Here the task was to find, among 8 crystals that contain lanthanum, a crystal with an elastic constant C12 of 58.47 GPa (tolerance 4.00 GPa). We worked through them one by one with PBEsol calculations in GPAW. The table below gave the formation energy for every candidate, taken from earlier calculations.

```
candidate         structure  formation energy (eV/atom)
LaYO3                  P3m1                       -3.52
CsLaTe2                R-3m                       -1.46
La2ScAlO6            P4/mmm                       -3.38
LaSb              rock salt                       -1.26
LaTlS2                 R-3m                       -1.50
LaHg              CsCl type                       -0.54
LaNbO3     cubic perovskite                       -2.85
CsLaSe2                R-3m                       -1.79
```

For crystals that contain lanthanum, earlier results suggested that when the formation energy was higher, the elastic constant C12 was mostly lower. That steered the choice.

The first candidate was LaSb, and its elastic constant C12 came out as 14.06 GPa. It was too low, so we went for a crystal with a lower formation energy. That was CsLaSe2, at -1.79 eV/atom, and it came out at 19.60 GPa. The value was too low. Next came LaNbO3, a crystal with a lower formation energy (-2.85 eV/atom), and it gave 119.04 GPa. We stopped the search without a match. Going by the rule that guided it and what we had already computed, the formation energy had to land between -2.85 eV/atom and -1.79 eV/atom to reach 58.47 GPa. No candidate we hadn't tried yet sat in that window. Of everything we ran, CsLaSe2 came closest, with 19.60 GPa.